**Finding the biaxial strain in the (0001) plane that gives Ta4CN (P31m) a chosen mean nearest-neighbour distance**

Using SevenNet-0 in SevenNet, we look for the biaxial strain in the (0001) plane that brings the mean nearest-neighbour distance of Ta4CN (P31m) to 2.1712 Å, with a tolerance of 0.0006 Å. The available settings are limited to -1, -0.5, 0, +0.5 and +1 %.

We start at 0 % and get 2.1740 Å. Our current value is too high, and stretching a crystal usually moves its atoms apart. The search therefore moves to -0.5 %, which gives 2.1710 Å. The result is close enough to the target, so we are done after two runs. To hit 2.1712 Å exactly, interpolation between the runs suggests a setting of about -0.467 %.